Target: a mean nearest-neighbour distance of 2.1270 Å ± 0.0010 Å for Ta5WN3 (Cm). Setting varied: biaxial strain in the (100) plane. Method: PBE in SIESTA. Runs are available only at -3, -2, -1 and 0 %.

The first run, at 0 %, gives 2.1347 Å. The current value is too high, and stretching a crystal usually moves its atoms apart. This points to -1 % as the next setting. It gives 2.1270 Å. The search is complete after two runs, since this value is within the tolerance.